**Locating the biaxial strain in the (001) plane at which PbCl2 (Pnma) reaches a set volume per atom**

The question for PbCl2 (Pnma) is which biaxial strain in the (001) plane gives a volume per atom of 29.0 Å³ within 0.1 Å³. Runs with PET-OMat-S in UPET settle it. The available runs cover 0, +1.5, +3 and +4.5 % and no other settings.

A first run at 0 % yields 28.2 Å³. The current result is too low, and stretching a crystal usually gives it more volume. The search accordingly continues with +3 % and obtains 29.0 Å³. The result is close enough to 29.0 Å³, and no further runs are needed.